Finding the share of Sn replaced by W that gives SnO2 (rutile) a chosen mean nearest-neighbour distance

At what share of Sn replaced by W does the mean nearest-neighbour distance of SnO2 (rutile) come to 2.009 Å, within 0.004 Å? Calculations with PBEsol in VASP answer this. The available settings are limited to 0, 25, 75 and 100 %.

Our first try is at 100 %, which gives 1.969 Å.
The value from the first run, made at one end of the range of settings, is too low. The remaining candidates all lie on one side of it. Taking 75 % next, we get 1.998 Å.
Still short of the target, though closer. Going further, to 25 %, we obtain 2.017 Å.
Neither 25 % nor 75 %, which are neighbours among the settings, gives a result within the tolerance, although the target of 2.009 Å lies between their results. The closest is 25 %, with 2.017 Å. A straight line between the two points reaches the target at about 46 %.

To close this part, the table below shows each of the runs in turn, in the order they were made.

| share replaced (%) | mean nearest-neighbour distance (Å) |
|---|---|
| 100 | 1.969 |
| 75 | 1.998 |
| 25 | 2.017 |